We want a volume per atom of 14.810 Å³ for BaSrHf2O6 (P4/mmm), within 0.030 Å³. The setting to change is the biaxial strain in the (001) plane. All runs are PBE calculations in VASP. We can only run the calculation at -0.8, 0, +0.8 and +1.6 %. No other settings are available.

We begin with 0 % and obtain 14.457 Å³. From physics we know that stretching a crystal usually gives it more volume. The current value is too low, so we move to +0.8 %. The result is 14.634 Å³. The linear estimate from the last two runs is about +1.60 %. The closest setting we can use is +1.6 %. There the result is 14.815 Å³. We have reached the target. The setting is +1.6 %, and the value is 14.815 Å³.

The table below lists all runs in the order they were made.

| strain (%) | volume per atom (Å³) |
|---|---|
| 0 | 14.457 |
| 0.8 | 14.634 |
| 1.6 | 14.815 |